At which biaxial strain in the (0001) plane does the volume per atom of HfW3Mo2N6 (P-3m1) reach 10.33 Å³, within 0.03 Å³? We answer this with calculations using PBEsol in Quantum ESPRESSO. Runs can be done at -2, -1, 0, +1 and +2 %, and at no other setting.

The first setting tried is −1 %, which gives 9.99 Å³. At this point the result is too low. It is known that stretching a crystal usually gives it more volume. Applying this, the next setting is 0 %, and the run gives 10.13 Å³. The linear estimate from the last two runs is about +1.4 %. At +1 %, the nearest available setting, the result is 10.27 Å³. The result moved toward the target but did not reach it. So we go further, to +2 %, and get 10.41 Å³. Here the search stops without success. The closest result is 10.27 Å³, from +1 %. It is one of two neighbouring settings, +1 % and +2 %, whose results lie on either side of the target of 10.33 Å³. Neither is within the tolerance. A straight line between these two results meets the target at about +1.4 %.